The task is to find, among 10 crystals that contain arsenic, a crystal whose bulk modulus is 65 GPa within 1 GPa. I run PBEsol in VASP for one candidate after another.

Before starting, I list the mean nearest-neighbour distance of the candidates, which earlier calculations have already provided.

```json
[
  {"candidate": "Al4SbAsP2 (P-42m)", "mean nearest-neighbour distance (Å)": 2.438},
  {"candidate": "Al3In2As5 (R3m)", "mean nearest-neighbour distance (Å)": 2.489},
  {"candidate": "Ca2AsH (P4/mmm)", "mean nearest-neighbour distance (Å)": 2.525},
  {"candidate": "Al2SbAs (C222)", "mean nearest-neighbour distance (Å)": 2.520},
  {"candidate": "Mg3AsP (Cmme)", "mean nearest-neighbour distance (Å)": 2.605},
  {"candidate": "GaInSbAs (P4mm)", "mean nearest-neighbour distance (Å)": 2.661},
  {"candidate": "Al3CuAs2Se2 (P-4m2)", "mean nearest-neighbour distance (Å)": 2.424},
  {"candidate": "Cd2AsI (R3m)", "mean nearest-neighbour distance (Å)": 2.662},
  {"candidate": "GaAlAs2 (P-4m2)", "mean nearest-neighbour distance (Å)": 2.456},
  {"candidate": "Al2GaSbAs2 (Imm2)", "mean nearest-neighbour distance (Å)": 2.487}
]
```

I choose the candidates using a trend from earlier results: among crystals that contain arsenic, the bulk modulus is mostly lower where the mean nearest-neighbour distance is larger. Starting with Al2SbAs, I find 62 GPa. Since the value is too low, I move to Al3In2As5, whose mean nearest-neighbour distance is smaller at 2.489 Å. The result is 65 GPa. This is the crystal I was after, which ends the search.